Tuning the lattice parameter a of NaZn2TlF6 (Pmm2) through the pressure

The task was to set the pressure so that NaZn2TlF6 (Pmm2) had a lattice parameter a of 3.98 Å, within 0.01 Å. Calculations with PBEsol in Quantum ESPRESSO 7.5 answered it. The available settings were 0, 2.5, 5 and 7.5 GPa. No others could be used.

A first run at 7.5 GPa came out at 3.95 Å. We had a value that was too low. The physics was clear: pressure usually shortens the lattice parameters. So 2.5 GPa came next. Its result was 4.01 Å. From the last two runs, a straight line gave about 5.0 GPa. We took 5 GPa, the closest available. It gave 3.98 Å. That met the tolerance. The search was over after three runs.